We searched for the strain along [111] under uniaxial stress that brings the volume per atom of ZnTe (zinc blende) to 27.87 Å³ within 0.02 Å³, calculating each setting with PBEsol in GPAW. The available runs are restricted to 0, +1, +2 and +3 %, and intermediate settings were not computed.

The first run, at 0 %, gives 27.73 Å³. Given that stretching a crystal usually gives it more volume, a value that is too low points toward +1 %, and the run there gave 27.88 Å³. The target, 27.87 Å³, is thus reached within the tolerance after two runs, and the search ends.